The transverse strain of NiO (R-3m) as a function of the strain along [0001] under uniaxial stress

The question is at which strain along [0001] under uniaxial stress the transverse strain of NiO (R-3m) reaches −0.33 %, to within 0.06 %. Calculations with VASP 6.6.1 at the PBEsol level are used to answer it. Calculations are, however, available only at -1.6, -0.8, +0.8 and +1.6 %, so the answer must be drawn from these settings alone.

A first calculation at −1.6 % produces 0.61 %. +0.8 % is the setting taken next. The reasoning is straightforward: the value is at present too high, and a crystal that is stretched in one direction usually shrinks across it. At +0.8 % the calculation gives −0.30 %. The result lies within the tolerance, so no further runs are needed.